Finding the biaxial strain in the (110) plane that gives CaF2 (fluorite) the wanted density

We want the biaxial strain in the (110) plane at which CaF2 (fluorite) has a density of 3.367 g/cm³, within 0.010 g/cm³. The calculations for this are done with PBEsol in the unnamed code. For this question, the runs are limited to -3, -1.5, 0, +1.5 and +3 %. Other settings cannot be computed here.

The first run, at +3 %, gives 3.147 g/cm³. Our result is too low, so we need to move the setting. We know that stretching a crystal usually lowers its density. That points us to +1.5 %, which gives 3.201 g/cm³.

A straight line through the last two runs reaches the target at about −3.1 %. The nearest setting available is −3 %, and it gives 3.370 g/cm³. This falls within the tolerance, so the search is finished.